Task: find which of 8 crystals of space group Pm has a shear modulus of 30.7 GPa within 2.0 GPa, calculating the shear modulus with PET-OMat-S+D3(BJ) in UPET for one candidate at a time.

The table lists the volume per atom of every candidate, as known from earlier calculations.

```
candidate       volume per atom (Å³)
Ga4SbAsP2                      22.94
W3MoTe4Se4                     22.44
AlGaSbAs                       25.88
Si5SnN8                        11.29
ScAlGa2N4                      11.91
Zn3HgSeS3                      21.71
Ga2B2Sb2AsP                    19.71
Bi4Sb4Te3Se3S6                 27.44
```

In earlier results for crystals of space group Pm, volumes per atom and shear moduli mostly move in opposite directions, a larger volume per atom going with a lower shear modulus. This guides the choice. The first run, for ScAlGa2N4, gives 80.0 GPa. Too high. Next is Ga4SbAsP2, whose volume per atom is larger (22.94 Å³). Result: 38.5 GPa. Linear estimate from the last two results: volume per atom about 25.01 Å³. Closest remaining: AlGaSbAs at 25.88 Å³, result 32.0 GPa. This crystal is therefore the answer, found after three runs.